A target formation energy among crystals that contain niobium

Which of 12 crystals that contain niobium has a formation energy of -0.6760 eV/atom, within 0.0400 eV/atom? To find out, we run rev-vdW-DF2 calculations in CP2K, one candidate per run. From earlier calculations we already know the mean nearest-neighbour distance of each candidate:

| candidate | structure | mean nearest-neighbour distance (Å) |
|---|---|---|
| Nb6IrSn | Pm-3 | 2.63 |
| NbSnS4 | P-6m2 | 2.57 |
| NbSeS | P6_3mc | 2.53 |
| TaNbN | P4/nmm | 2.21 |
| HfTiNb2Si4 | Pmmm | 2.62 |
| Hf4NbN5 | R-3m | 2.23 |
| NbS2 | R3m | 2.49 |
| NbMoTe4 | Cm | 2.78 |
| NbAs2 | C2/m | 2.63 |
| HfTiNb2Si8 | P2 | 2.57 |
| Nb2WMoSe8 | Imm2 | 2.59 |
| HfNbC2 | P4/mmm | 2.27 |

We can lean on earlier results here. For crystals that contain niobium, a larger mean nearest-neighbour distance mostly comes with a higher formation energy. The search opens with Nb6IrSn, with a formation energy of -0.1992 eV/atom. That is too high, so a crystal with a smaller mean nearest-neighbour distance comes next: NbS2, with a mean nearest-neighbour distance of 2.49 Å. It gives -1.2276 eV/atom. Below the target. Next is HfTiNb2Si4, whose mean nearest-neighbour distance is larger at 2.62 Å, giving -0.3897 eV/atom. Drawing a straight line through these two points, the target falls near a mean nearest-neighbour distance of 2.58 Å. Closest among the remaining crystals is Nb2WMoSe8 (2.59 Å), which gives -0.7130 eV/atom. So this is the crystal we were looking for.